A screen of crystals that contain magnesium by minimum direct gap

Our aim was to find a candidate among 11 crystals that contain magnesium with a minimum direct gap within 0.1 eV of 2.2 eV. The calculations were done one crystal at a time in VASP with PBEsol. All crystal structures come from an earlier relaxation with PBE.

For every candidate the mean atomic mass is already known, and we list it here.

| candidate | structure | mean atomic mass (u) |
|---|---|---|
| NaMgAs | P4/nmm | 40.74 |
| MgZnSi2O6 | R3 | 24.18 |
| MgZn2Se3 | Pmm2 | 65.33 |
| Mg3ZnO4 | R-3m | 25.29 |
| Mg4ZnO5 | I4/mmm | 24.26 |
| MgSnO3 | R-3 | 38.20 |
| MgZn2Te3 | Pmm2 | 89.64 |
| MgZn2O3 | Pmm2 | 33.84 |
| CaMgZn2O4 | P-42m | 32.39 |
| Mg3ZnO4 | P2/m | 25.29 |
| MgZn2S3 | Pmm2 | 41.87 |

Among crystals that contain magnesium, earlier results show that a smaller minimum direct gap is mostly found where the mean atomic mass is higher. This guided our choice.

We started with MgSnO3, which gives 2.7 eV.

The value is above the target, so we picked MgZn2S3, which has a higher mean atomic mass (41.87 u). Its result is 2.2 eV.

So this is the crystal we were looking for.